Searching crystals that contain oxygen for a target band gap

Using FLEUR with WC, we go through 9 crystals that contain oxygen, one at a time, to find a band gap of 0.887 eV within 0.080 eV. All calculations start from structures relaxed earlier with PBE+D3(BJ). The table below gives the known mean atomic mass of each candidate.

| candidate | mean atomic mass (u) |
|---|---|
| CuSnO2 (P4mm) | 54 |
| PbO (Pbcm) | 112 |
| ZnSnO2 (P4mm) | 54 |
| LiSbO2 (P3m1) | 40 |
| PtIrO4 (P-3m1) | 75 |
| Ti2SiO2 (I-4m2) | 31 |
| Ti2CO2 (I-4m2) | 28 |
| BiIO (P4/nmm) | 117 |
| BiClO (P4/nmm) | 87 |

We let earlier results for crystals that contain oxygen guide the choice. In those, the ones with a higher mean atomic mass mostly have a larger band gap.

The search begins with LiSbO2, which gives 1.242 eV. Too high. We move to Ti2CO2, whose mean atomic mass is lower at 28 u, and get 0.835 eV. That meets the target of 0.887 eV, and this crystal is the one we were after.